Which of the crystals that contain nitrogen has the wanted mean nearest-neighbour distance

Which of these 9 crystals that contain nitrogen has a mean nearest-neighbour distance of 2.129 Å, within 0.009 Å? To find out, we calculate the mean nearest-neighbour distance candidate by candidate, with LDA in GPAW. We already know the mean atomic mass of each crystal, and the table gives these values.

```json
[
  {"candidate": "Ga2InN3", "structure": "P3m1", "mean atomic mass (u)": 49},
  {"candidate": "Sn3N4", "structure": "Fd-3m", "mean atomic mass (u)": 59},
  {"candidate": "Hf3Mo3C2N4", "structure": "P3m1", "mean atomic mass (u)": 75},
  {"candidate": "La2ZrS2N2", "structure": "P-6m2", "mean atomic mass (u)": 66},
  {"candidate": "InN", "structure": "zinc blende", "mean atomic mass (u)": 64},
  {"candidate": "ScGaN2", "structure": "R-3m", "mean atomic mass (u)": 36},
  {"candidate": "SrHfN2", "structure": "R-3m", "mean atomic mass (u)": 74},
  {"candidate": "LuTaN2", "structure": "P6_3/mmc", "mean atomic mass (u)": 96},
  {"candidate": "WN", "structure": "WC type", "mean atomic mass (u)": 99}
]
```

To choose among the candidates, we use a trend seen in earlier results for crystals that contain nitrogen: those with a higher mean atomic mass mostly show a larger mean nearest-neighbour distance.

We start the search with Sn3N4 and obtain 2.098 Å.

The result is below the target. We therefore choose a candidate with a higher mean atomic mass, namely InN at 64 u, and obtain 2.134 Å.

That matches the target of 2.129 Å, so this is the crystal we wanted, and the search is complete after two runs.